Adjusting the biaxial strain in the (0001) plane to set the mean nearest-neighbour distance of Nb2C (CdI2 type)

At which biaxial strain in the (0001) plane does the mean nearest-neighbour distance of Nb2C (CdI2 type) reach 2.1992 Å, within 0.0009 Å? Calculations with PBE in CP2K 2026.2 answer this. Only a discrete set of settings can be examined here, namely -1, -0.5, 0, +0.5 and +1 %.

The first run, at +1 %, gives 2.2147 Å. The value so far is too high. Since stretching a crystal usually moves its atoms apart, the next setting lies on the side that corrects this, and it is +0.5 %. It gives 2.2103 Å. Continuing in the same direction to 0 %, since the last step fell short, we find 2.2058 Å. A straight line through the last two runs reaches the target at about -0.73 %. The nearest setting available is -0.5 %, which gives 2.2013 Å. We moved the right way, though not far enough, and so continue to -1 %, which yields 2.1968 Å. The search ends without a setting that meets the tolerance. The neighbouring settings -1 % and -0.5 % give results on either side of 2.1992 Å, and of these -0.5 % comes closest, with 2.2013 Å. Interpolating linearly between them places the target at about -0.73 %.